Which of 9 crystals of space group R3m has a minimum direct gap of 2.3 eV, within 0.2 eV? The minimum direct gap is calculated with PBE+D3 in SIESTA, one candidate at a time.

Below is the formation energy of each candidate, taken from earlier calculations.

| candidate | formation energy (eV/atom) |
|---|---|
| Zn5Te4Se | -0.3458 |
| RbClO3 | -0.9492 |
| Cd5Te4Se | -0.3873 |
| SnPbP2 | 0.0930 |
| CsClO3 | -0.9763 |
| BaCaBr2F2 | -3.2946 |
| LiNO3 | -1.0930 |
| KClO3 | -0.9303 |
| Al2AsP | -0.5650 |

Earlier data on crystals of space group R3m show that the minimum direct gap is mostly smaller where the formation energy is higher. This holds for crystals of space group R3m and directs the search.

BaCaBr2F2 comes first and gives a minimum direct gap of 5.0 eV. With the value too high, the next candidate is LiNO3, with a higher formation energy (-1.0930 eV/atom). It yields 2.2 eV. The search ends with this crystal, which meets the target of 2.3 eV after two runs.